Here, 11 crystals that contain carbon are candidates for an elastic constant C44 of 164 GPa, with a tolerance of 6 GPa. Their elastic constants C44 are calculated singly with PET-OMAD-S, run in UPET 0.3.1, until one fits. Earlier calculations provide the formation energy of each candidate, as listed below.

| candidate | structure | formation energy (eV/atom) |
|---|---|---|
| TiRuWC | P-6m2 | −0.3770 |
| Ti2Nb4C3 | P-3m1 | −0.6059 |
| HfTaWC3 | I4mm | −0.5147 |
| Nb2VCN2 | P3m1 | −0.9704 |
| Nb4CN3 | R-3m | −1.0778 |
| Ta2NbCN2 | P3m1 | −1.0335 |
| ZrNbC2 | P4/mmm | −0.8085 |
| LiCSN | R3m | −0.3363 |
| Zr3Ta2MoC6 | P3m1 | −0.7346 |
| Ta2Nb3C5 | R-3m | −0.6565 |
| NbSnC2 | R3m | 0.5389 |

In crystals that contain carbon, as earlier calculations show, a higher formation energy mostly coincides with a lower elastic constant C44. The search takes this tendency as its guide.

1. The first candidate is Nb2VCN2, whose elastic constant C44 comes out as 96 GPa.
2. The last result lies below the target, which points to a crystal with a lower formation energy. Nb4CN3, at −1.0778 eV/atom, produces 185 GPa.
3. A linear estimate from the last two results gives a formation energy of about −1.0525 eV/atom. Ta2NbCN2 is nearest among those left. Its formation energy is −1.0335 eV/atom, and it gives 162 GPa.

The result identifies this crystal as the one sought, which concludes the search.